## Formation energy across crystals that contain bismuth: finding a crystal with a set value

Suppose a formation energy of -2.554 eV/atom is required, within 0.100 eV/atom. Which of 14 crystals that contain bismuth provides it? We calculate candidates one at a time, using SevenNet with SevenNet-0+D3(BJ).

From earlier calculations we already have the mean nearest-neighbour distance for every candidate:

```
candidate    structure  mean nearest-neighbour distance (Å)
Sc3BiO6             R3                                 2.10
Bi4Sb2Te5Se       P3m1                                 3.05
YGa2BiO6            R3                                 2.03
Ba2NbBiO6         I4/m                                 2.20
Ba2NbBiO6         Amm2                                 2.15
LaAl2BiO6        I-42m                                 2.02
BiBr3             C2/m                                 2.88
Bi2O3             Pccn                                 2.15
Bi2Te3            R-3m                                 3.10
Al4BiSb3         P-4m2                                 2.68
Bi3SbTe3S3         R3m                                 2.91
Bi3SbTe4S2          Cm                                 2.92
Ba2TaBiO6         C2/m                                 2.18
Bi2TeSe           P3m1                                 3.02
```

Since earlier results for crystals that contain bismuth show that a larger mean nearest-neighbour distance mostly comes with a higher formation energy, the mean nearest-neighbour distance serves as a guide.

Starting with Bi3SbTe3S3, the calculation gives a formation energy of -0.310 eV/atom.

To bring the value down, Sc3BiO6 is calculated (mean nearest-neighbour distance 2.10 Å, smaller): -3.058 eV/atom.

By a straight line through the two latest results, the target lies near a mean nearest-neighbour distance of 2.25 Å. Trying Ba2NbBiO6 (I4/m) (2.20 Å) gives -2.545 eV/atom.

That result matches the target of -2.554 eV/atom, and the search stops after three runs.